Finding the thickness of a film with (11-20) faces at which Cd4SeS3 (P3m1) reaches a target minimum direct gap

Calculations with PBE in VASP were used to determine the thickness of a film with (11-20) faces at which Cd4SeS3 (P3m1) attains a minimum direct gap of 1.53 eV, within 0.04 eV. Only the settings 4.2, 6.4, 8.5 and 10.6 Å are accessible in the present set of runs.

Starting from 8.5 Å, we obtain 1.76 eV. To establish a direction after this too-high value, we calculated at 6.4 Å, obtaining 1.91 eV. Because the previous step led away from the target, we tried 10.6 Å instead, which yields 1.56 eV. This lies within the tolerance, and the search for 1.53 eV ended after three runs.